Adjusting the strain along [111] under uniaxial stress to reach a set mean nearest-neighbour distance in Si (diamond)

At which strain along [111] under uniaxial stress does the mean nearest-neighbour distance of Si (diamond) come to 2.3701 Å, within 0.0007 Å? This was determined from PET-OMat-S calculations performed in UPET 0.3.1. Runs are available at -0.75, 0, +0.75 and +1.5 % and at no other settings.

The first run was performed at 0 % and gave 2.3670 Å. The current result was too low, and given that stretching a crystal usually moves its atoms apart, the appropriate next setting was +0.75 %. This run returned 2.3687 Å.

The last two results, joined by a straight line, point to about +1.37 %. A calculation at the nearest available setting, +1.5 %, gave 2.3705 Å. The result is within the tolerance, and no further runs were needed. In total the search took three runs.